### Biaxial strain in its plane as a control parameter for the mean nearest-neighbour distance of Mo3Se5S (single layer)

For Mo3Se5S (single layer), the biaxial strain in its plane required to bring the mean nearest-neighbour distance to 2.519 Å, within 0.001 Å, was established by a series of GFN1-xTB calculations with tblite. No runs are possible at settings other than -0.75, 0, +0.75 and +1.5 %.

At +0.75 %, a value of 2.526 Å was obtained. The value obtained so far was too high. Since stretching a crystal usually moves its atoms apart, the search moved to -0.75 %, which gave 2.513 Å. A linear estimate based on the last two results places the target near -0.06 %. The closest available setting is 0 %, at which 2.519 Å was obtained. This result agrees with the target within the tolerance, so that no further runs were required.